Which of these 9 films that contain selenium has an electron affinity of 4.07 eV, to within 0.03 eV? We find out by calculating candidates one after another with MS2 in VASP. All structures used here come from an earlier relaxation with PBE.

For each candidate, the band gap from earlier calculations is listed below.

| candidate | crystal structure | film | band gap (eV) |
|---|---|---|---|
| Mg3Se2S(11-20) | P3m1 | 8.3 Å | 3.4 |
| CdSe(110) | – | 13 Å, Se at the surface | 1.4 |
| Cd5Se2S3(11-20) | R3m | 6.4 Å | 1.9 |
| Cd3TeSe2(110) | – | 13 Å, Te at the surface | 1.1 |
| Ge3TeSeS(010) | Cm | 10.0 Å | 0.8 |
| BiSeCl(010) | Pnma | 8.3 Å | 2.3 |
| Cd2TeSe(11-20) | P3m1 | 6.8 Å | 1.9 |
| GeSnTeSe(11-20) | R3m | 4.2 Å | 1.1 |
| Cd3Se2S(110) | – | 13 Å, S at the surface | 1.4 |

The choice is guided by earlier results for films that contain selenium, where a larger band gap usually came with a smaller electron affinity.

Our first run is on Ge3TeSeS(010), which gives 4.34 eV.

Too high. Next is CdSe(110), whose band gap is larger at 1.4 eV, and it gives 4.50 eV.

CdSe(110) moved us further from the target, contrary to the rule of thumb. So band gap alone does not decide it, and we continue. Since the value is too high, we try BiSeCl(010), which has a larger band gap of 2.3 eV. Result: 3.83 eV.

The result is below target, so a smaller band gap is called for. Cd5Se2S3(11-20) has 1.9 eV and comes out at 4.06 eV.

So this is the one, and the search ends here.